### Search over biaxial strain in the (001) plane for a given in-plane stress of Ga3AsPN (Cm)

For Ga3AsPN (Cm), the biaxial strain in the (001) plane is varied until the in-plane stress is within 0.40 GPa of 3.17 GPa. The runs use PET-MAD-S 1.6 in UPET 0.3.1. Results can be obtained for -2, -1, +1 and +2 %, and for no setting in between or beyond.

At -2 %, the first calculation gives -3.76 GPa. The value so far is too low. Since more stretching needs more tensile stress, the next setting is -1 %, which gives -1.82 GPa. The linear estimate from the last two runs is about +1.6 %. The closest setting that can be run is +2 %, and it gives 3.34 GPa. This is within the tolerance, and the search ends here.